Which of the crystals of space group I-4m2 has the elastic constant C11 we are after?

Which of 15 crystals of space group I-4m2 has an elastic constant C11 of 149.0 GPa, within 10.0 GPa? To find out, we calculate the elastic constant C11 with PBE in VASP, one candidate at a time. From previous calculations, the candidates have these values of formation energy:

| candidate | formation energy (eV/atom) |
|---|---|
| AlGa4P5 | −0.4616 |
| Be2HgTe2Se | −0.3143 |
| LuTaO4 | −3.2707 |
| Al2GaSbAs2 | −0.3029 |
| HfGeO4 | −2.5091 |
| Zn2HgTe2Se | −0.4033 |
| Zr2TiSiO8 | −3.1598 |
| AlGa2N3 | −0.7690 |
| Cd5TeSe4 | −0.5822 |
| Cd4HgS5 | −0.5305 |
| ZrNiPtSi2 | −0.8478 |
| Zn5Te3Se2 | −0.5413 |
| Ga3SbAs2 | −0.2580 |
| YSc2InN4 | −1.2547 |
| AlIn2SbP2 | −0.2398 |

Earlier results for crystals of space group I-4m2 offer a useful guide: those with a higher formation energy mostly have a lower elastic constant C11.

1. First up is Zr2TiSiO8, and its elastic constant C11 is 335.6 GPa.
2. The result is above the target, so we turn to a crystal with a higher formation energy, namely YSc2InN4 (−1.2547 eV/atom), which gives 308.4 GPa.
3. That is too high, so the next pick has a higher formation energy: AlIn2SbP2, at −0.2398 eV/atom. It gives 103.8 GPa.
4. The last two results, joined by a straight line, reach the target at a formation energy of about −0.4640 eV/atom. Among the remaining crystals, AlGa4P5 is nearest with −0.4616 eV/atom, giving 153.4 GPa.

That settles it: this crystal is the one we were after.